### Search among crystals that contain gallium for a crystal with a prescribed band gap

The aim was to identify, among 10 crystals that contain gallium, a crystal whose band gap equals 0.85 eV to within 0.10 eV. Calculations at the G0W0@PBE level were run with VASP 6.6.1 for one candidate at a time. All structures had been relaxed previously, using PBE. The following table lists the candidates together with their known mean atomic mass.

| candidate | structure | mean atomic mass (u) |
|---|---|---|
| AlGaSbAs | P3m1 | 73 |
| AlGaBN3 | P3m1 | 25 |
| La2AlGaO6 | R-3 | 47 |
| GaN | NiAs type | 42 |
| GaBP2 | P-4m2 | 36 |
| GaInBi2O6 | P-6m2 | 70 |
| LiGaSeS | P3m1 | 47 |
| GaP | wurtzite | 50 |
| AlGa2SbAs2 | I-4m2 | 73 |
| AlGa2N3 | I-4m2 | 35 |

The selection is guided by earlier results for crystals that contain gallium, in which a higher mean atomic mass mostly went with a smaller band gap.

For AlGaBN3, calculated first, the result was 4.13 eV. A result above the target was obtained, so GaP was selected, having a higher mean atomic mass of 50 u. The calculation gave 2.02 eV. Since the last result was too high, a candidate with a higher mean atomic mass was taken. For GaInBi2O6 (70 u), 2.03 eV was obtained. The result for GaInBi2O6 moved away from the target, contrary to the rule of thumb. The mean atomic mass is therefore not the only factor, and the search was continued. A result above the target was obtained, so AlGaSbAs was selected, having a higher mean atomic mass of 73 u. The calculation gave 0.77 eV. This crystal is therefore the one that was sought, and the search is ended.